# Choosing the strain along [1-100] under uniaxial stress that gives AlGaIn2Se3S (P3m1) a wanted uniaxial stress

We look for the strain along [1-100] under uniaxial stress at which AlGaIn2Se3S (P3m1) has a uniaxial stress of -0.5 GPa. A deviation of up to 0.1 GPa is accepted. The calculations use PBE+D3(BJ) in VASP. Runs can be carried out at -1.6, -0.8, +0.8 and +1.6 % and at no other settings.

A first calculation at +0.8 % yields 0.5 GPa. At this point the value is too high. The relevant fact is that more stretching needs more tensile stress. This points to -1.6 % as the next setting. The run gives -1.1 GPa. The last two runs define a straight line. That line meets the target at about -0.70 %. The next run is at the nearest available setting, -0.8 %, and gives -0.6 GPa. This is within the tolerance of the target. The search stops here.